### Screening crystals that contain indium for a chosen effective hole mass

The task is to find which of 13 crystals that contain indium has an effective hole mass of 0.233 mₑ, within 0.009 mₑ. The effective hole mass is calculated for one candidate at a time, with PBE+D3(BJ) in GPAW 26.7.0. Earlier calculations give the band gap for every candidate. They are listed below.

| candidate | band gap (eV) |
|---|---|
| GaIn3Se4 (P2_1/m) | 0.40 |
| Ga3InSe4 (Cm) | 0.58 |
| GaIn3Se3S (Cm) | 0.51 |
| Al2In2Se3S (P3m1) | 1.02 |
| In8Se7S (P3m1) | 0.32 |
| Ga5InSe6 (Cm) | 0.66 |
| Al2Ga5InS8 (P3m1) | 1.24 |
| Ga3InSe2S2 (Pm) | 0.99 |
| Ga7InSe4S4 (Cm) | 1.04 |
| AlIn2As2P (Cm) | 0.68 |
| Ga2In2Se3S (Cm) | 0.57 |
| Ga2InSe2S (Cm) | 0.80 |
| AlGa6InAs4P4 (P1) | 0.97 |

Among crystals that contain indium, a larger band gap mostly goes with a larger effective hole mass. The search uses this to pick candidates.

1. Candidate 1 is GaIn3Se4, with an effective hole mass of 0.134 mₑ.
2. This result is too low. A crystal with a larger band gap is therefore next. This is Ga5InSe6, with a band gap of 0.66 eV. It gives 0.189 mₑ.
3. The straight line through the last two results points to a band gap of about 0.87 eV. The next candidate is Ga2InSe2S, at 0.80 eV. Its value is 0.234 mₑ.

This value is close enough to the target. No further crystal is checked.